**Setting the maximum zone-centre phonon frequency without LO shift of Zn2HgTe2Se (P3m1) by variation of biaxial strain in the (10-10) plane**

The aim was to find the biaxial strain in the (10-10) plane at which the maximum zone-centre phonon frequency without LO shift of Zn2HgTe2Se (P3m1) reached 191 cm⁻¹, within 1 cm⁻¹. This was determined by calculations with PBEsol in the unnamed plane-wave code. Runs were possible only at the following settings: 0, +1.5, +3 and +4.5 %.

Starting at 0 %, the calculation gave a value of 214 cm⁻¹.

Because the opening run sat at an extreme of the range and its result exceeded the target, the search continued from the one side left open. Setting +1.5 % was tried next and yielded 207 cm⁻¹.

A linear estimate put the target at approximately +4.9 %. The closest setting that could be used was +4.5 %, where the result was 191 cm⁻¹.

As this was within the tolerance, the search stopped at that point.